Finding a crystal with a given maximum zone-centre phonon frequency without LO shift among crystals that contain scandium

Which of 10 crystals that contain scandium comes to a maximum zone-centre phonon frequency without LO shift of 628 cm⁻¹, within 30 cm⁻¹, is found by calculating the candidates one after another with MACE-MPA-0 in MACE.

To guide the choice, the table below gives the mean atomic mass of each candidate, which is known in advance.

```
candidate    structure  mean atomic mass (u)
Sc3InN           Pm-3m                    53
Sc6VTe2          P-62m                    64
YbScSi2           Amm2                    69
ScVB4             Pmmm                    23
Y2ScInO6            R3                    43
ScGaCu2S4        I-42m                    46
Sc2Zn4FeGe2     I4/mmm                    61
Sc3AlGaN5           Cm                    30
Sc5CoSb3      P6_3/mcm                    72
ScAlO3          P4/mbm                    24
```

For crystals that contain scandium, earlier results suggest a useful rule: where the mean atomic mass is higher, the maximum zone-centre phonon frequency without LO shift is mostly lower. This helps decide which candidate to try. Starting with Sc6VTe2, we find a maximum zone-centre phonon frequency without LO shift of 187 cm⁻¹. The result is below the target. Turning to a crystal with a lower mean atomic mass, we pick Sc3AlGaN5 (30 u) and get 610 cm⁻¹. The target of 628 cm⁻¹ has now been reached closely enough, and this crystal ends the search after two runs.